Target density of CsPbI3 (cubic perovskite) by varying the pressure

Using GPAW 26.7.0 and LDA, we sought the pressure at which the density of CsPbI3 (cubic perovskite) comes to 6.01 g/cm³, with a tolerance of 0.05 g/cm³. Runs are available only at 0, 2, 4 and 6 GPa.

A first calculation at 0 GPa yields 5.20 g/cm³. So far the result is too low, and pressure raises the density. The search therefore moves to 2 GPa, with 5.63 g/cm³. A straight line through the last two runs reaches the target near 3.8 GPa. The nearest available setting, 4 GPa, gives 5.98 g/cm³. That is within tolerance, so no further run is needed. The search took three runs.

The full sequence of runs is given below.

| pressure (GPa) | density (g/cm³) |
|---|---|
| 0 | 5.20 |
| 2 | 5.63 |
| 4 | 5.98 |